Using GPAW 26.7.0 with PBE, several runs were made to find the pressure at which Ga3AlAs4 (P3m1) has a density of 4.862 g/cm³, allowing a difference of 0.010 g/cm³. No settings other than 0, 1, 2, 3 and 4 GPa can be used in the calculations.

The first run, at 0 GPa, gives 4.658 g/cm³.

At this stage the value is too low. Since pressure raises the density, the search moved to 2 GPa, and the calculation there gave 4.797 g/cm³.

Drawing a straight line through the last two results puts the target at about 2.9 GPa. The closest available setting is 3 GPa, and there the value is 4.861 g/cm³.

This meets the target of 4.862 g/cm³ within the tolerance, and the search ends.